Target: a formation energy of -0.92 eV/atom, within 0.10 eV/atom, among 15 crystals that contain strontium. Each candidate is calculated with PBE in GPAW, one after the other.

The following table lists the volume per atom for each candidate, taken from earlier calculations.

```
candidate   structure  volume per atom (Å³)
SrMgS2           R-3m                  22.5
Sr2HfPbO6       Fm-3m                  14.9
SrHfNi2Sb2        R3m                  22.5
SrZrPd4Si4       P4mm                  17.6
BaSrAl8          Cmmm                  23.1
BaSrPb2O6      P4/mmm                  16.0
SrCa2MgPb2     Pmn2_1                  34.6
SrZrO3         I4/mcm                  14.1
Sr2ZrTiO6        I4/m                  13.2
BaSrCd4Sb4       P2/m                  32.3
SrGeSn          P-6m2                  30.3
SrMgF4         Cmc2_1                  14.0
Sr2HfTiO6       Fm-3m                  13.3
Sr2AsH         P4/mmm                  26.7
SrSnP          P4/nmm                  29.1
```

The choice of candidate follows a trend from earlier results for crystals that contain strontium: where the volume per atom is larger, the formation energy is mostly higher as well.

1. The first run, for SrMgF4, yields a formation energy of -3.69 eV/atom.
2. The result is too low, so the next candidate has a larger volume per atom: SrGeSn, with 30.3 Å³. It gives -0.41 eV/atom.
3. A straight line through the last two results puts the target at a volume per atom of about 27.8 Å³. Of the remaining candidates, Sr2AsH comes nearest, at 26.7 Å³, and gives -0.85 eV/atom.

This crystal meets the target of -0.92 eV/atom, found after three runs.